Picking a crystal by its density of states near the Fermi level among films with (10-10) faces

The task: find, among 12 films with (10-10) faces, a crystal whose density of states near the Fermi level is 0.49 states/eV per atom within 0.02 states/eV per atom. We run PBEsol in VASP 6.6.1, one candidate at a time.

Earlier calculations provide the mean nearest-neighbour distance for every candidate, listed in the following table.

| candidate | crystal structure | film | mean nearest-neighbour distance (Å) |
|---|---|---|---|
| ZrHf2C3(10-10) | P-3m1 | 8.5 Å | 2.1832 |
| HfTi2N3(10-10) | P-3m1 | 10.6 Å | 2.0429 |
| Ni2P(10-10) | P-62m | 20.1 Å | 2.2181 |
| TaCu(10-10) | R-3m | 4.8 Å | 2.5684 |
| Mn3FeTe4(10-10) | P-3m1 | 10.6 Å | 2.6338 |
| Mg2PtSi(10-10) | – | 7 Å, Mg at the surface | 2.5370 |
| Ta2Nb3Mo4(10-10) | – | 12 Å, Ta at the surface | 2.6737 |
| TaNb2C3(10-10) | P-3m1 | 8.2 Å | 2.0825 |
| Ti3CN2(10-10) | P-3m1 | 10.4 Å | 2.0059 |
| Ta3Ru2N5(10-10) | – | 8 Å, Ru at the surface | 2.0342 |
| NiAs(10-10) | NiAs type | 9.4 Å | 2.3620 |
| Os(10-10) | hcp | 9.4 Å | 2.6317 |

Among films with (10-10) faces, a larger mean nearest-neighbour distance has mostly gone with a higher density of states near the Fermi level in earlier results. That guides which candidate we try. We start with TaCu(10-10): 0.87 states/eV per atom. Above the target, so a smaller mean nearest-neighbour distance is next: TaNb2C3(10-10) with 2.0825 Å. Result: 0.37 states/eV per atom. Drawing a line through the last two points, the target sits near a mean nearest-neighbour distance of 2.1991 Å. ZrHf2C3(10-10) comes closest with 2.1832 Å and gives 0.63 states/eV per atom. Look at the interval first. The rule and the results put the wanted mean nearest-neighbour distance between 2.0825 Å and 2.1832 Å. Then look at what is still untried: none of it lands in that interval. That leaves TaNb2C3(10-10) as the closest result, at 0.37 states/eV per atom, after three runs.